The runs below seek the pressure at which Pt3Sn (Cu3Au type) has a volume per atom of 15.939 Å³, within 0.030 Å³. All of them were carried out with PBEsol in VASP. Because runs are possible only at 0, 2, 4 and 8 GPa, any setting outside this list lies beyond what the data set can address.

A first calculation at 0 GPa returns 16.079 Å³.

The value so far was too high, and since pressure lowers the volume per atom, the search moved to 2 GPa, which gave 15.943 Å³. This meets the target of 15.939 Å³ within the tolerance, and the search stopped after two runs in total.